We ask what share of Ni replaced by Pd brings the mean nearest-neighbour distance of YAlNi (P-62m) to 2.7641 Å, allowing a deviation of 0.0040 Å. The answer is sought through calculations with r2SCAN+rVV10 in VASP. The search is confined to the settings 0, 33.3, 66.7 and 100 %, since these are the only ones at which a run can be made.

A first calculation at 66.7 % yields 2.7238 Å. Being too low, this calls for a change of setting, but its direction cannot be told from one run. A second run at 100 % gives 2.7625 Å. The result falls within the tolerance of the target, and the search is complete after two runs.